Problem: at which share of Ni replaced by Pd does the volume per atom of Ni3Sn4 (C2/m) reach 20.5 Å³, to within 0.1 Å³? This is answered by calculations with r2SCAN in the unnamed code. Restrict the search to 0, 33.3, 66.7, 83.3 and 100 %, since these are the only settings at which runs can be carried out.

At 83.3 % the result is 20.1 Å³.

This is too low, and one run does not show which way to go, so a second run is made at 33.3 %. It gives 18.7 Å³.

Linearly, the target would lie at about 98 %. The closest setting available is 100 %. It gives 20.6 Å³.

The result agrees with the target of 20.5 Å³ within the tolerance, so no further runs are needed.